Sought: one of 11 crystals that contain indium with a transverse speed of sound of 1.912 km/s, within 0.070 km/s. Candidates are calculated one at a time with SevenNet-0 in SevenNet.

Earlier calculations provide the volume per atom listed below for each candidate.

```
candidate,structure,volume per atom (Å³)
InCu4Pd,F-43m,13.935
YScInN3,P3m1,13.042
MgInAsSe,R3m,28.451
ScInO3,R-3c,12.771
In2SbAs,P-4m2,32.983
In2SeS,Pmn2_1,26.912
Al2GaInSb4,I-42m,31.721
In3As2P,C222_1,28.342
In4SbP3,Amm2,28.852
AlGaIn2Se6,Cm,25.317
Y2Sc4AlIn3N10,C2,12.349
```

Earlier results for crystals that contain indium show that a larger volume per atom mostly goes with a lower transverse speed of sound. This guides the choice of candidates. The first candidate is In2SbAs, with a transverse speed of sound of 1.564 km/s. The value lies below the target, so MgInAsSe is chosen for its smaller volume per atom, 28.451 Å³. It yields 2.040 km/s. The last two results, joined by a straight line, suggest a volume per atom of about 29.670 Å³. The nearest candidate still available is In4SbP3 at 28.852 Å³. It gives 1.894 km/s. The result is within the tolerance. This crystal is the one sought, found after three runs.